At which biaxial strain in the (0001) plane does GeC5 (P3m1) reach an effective hole mass of 0.70 mₑ, within 0.01 mₑ? We answer this with GFN1-xTB calculations in tblite 0.8.0. Only the settings -1.2, 0, +1.2 and +2.4 % are available for runs.

First, at 0 %: 0.79 mₑ. That is too high, and one run does not show which way to go, so a second run follows at +2.4 %. It gives 0.70 mₑ. With 0.70 mₑ at +2.4 %, the target of 0.70 mₑ is met after two runs.